Selection of a crystal with a given basal-plane thermal expansion coefficient at 300 K from crystals that contain rubidium

This search determines which of 12 crystals that contain rubidium reaches a basal-plane thermal expansion coefficient at 300 K of 32.2 ×10⁻⁶/K within 1.0 ×10⁻⁶/K. The basal-plane thermal expansion coefficient at 300 K is obtained with PBEsol in VASP 6.6.1, for one candidate per run. For each candidate, the shear modulus from earlier calculations is as follows.

```
candidate   structure  shear modulus (GPa)
Rb2HgSnTe4      I-42m                  8.2
Rb2HgO2        I4/mmm                 12.4
RbIO3             R3m                 18.2
RbBiS2           R-3m                 23.7
RbBrO3            R3m                 13.3
RbLuSe2          R-3m                 25.6
RbYTe2           R-3m                 17.7
RbTlO2           R-3m                 30.0
RbLaO2           R-3m                 36.7
RbYS2            R-3m                 28.8
RbLiSe         P4/nmm                 14.4
RbAuTe       P6_3/mmc                 14.6
```

Selection rule, valid for crystals that contain rubidium: a higher shear modulus mostly indicates a smaller basal-plane thermal expansion coefficient at 300 K, according to earlier results. For RbLaO2, the first crystal calculated, the basal-plane thermal expansion coefficient at 300 K comes out as 10.0 ×10⁻⁶/K. Since the value falls short of the target, the search moves to a lower shear modulus. RbBiS2, at 23.7 GPa, gives 18.7 ×10⁻⁶/K. To raise the result, RbYTe2 is chosen, whose shear modulus is lower (17.7 GPa). Its value is 14.3 ×10⁻⁶/K. Contrary to the guiding assumption, RbYTe2 gives a value further from the target. Shear modulus alone does not account for the result. Further candidates are calculated. To raise the result, Rb2HgSnTe4 is chosen, whose shear modulus is lower (8.2 GPa). Its value is 32.7 ×10⁻⁶/K. This is the crystal that was looked for. No further candidates are examined.